Finding the strain along [0001] under uniaxial stress that gives Rb4VGaF12 (P-3m1) a chosen minimum direct gap

Calculations with PBE in CP2K are used to find the strain along [0001] under uniaxial stress at which the minimum direct gap of Rb4VGaF12 (P-3m1) comes to 1.090 eV, within 0.006 eV. Before these calculations, the structures were relaxed with PBEsol. For this question the available settings are -3, -1.5, 0, +1.5 and +3 %. No other values can be computed.

The result of the first run, at 0 %, is 1.118 eV. This is too high. With only one run, the direction is not yet known, so a second run is made at +3 %. It gives 1.197 eV.

A linear estimate from the last two results places the target near -1.1 %, so the next run is at -1.5 %, the closest setting. It gives 1.090 eV. Since this falls within the tolerance, the search is complete after three runs.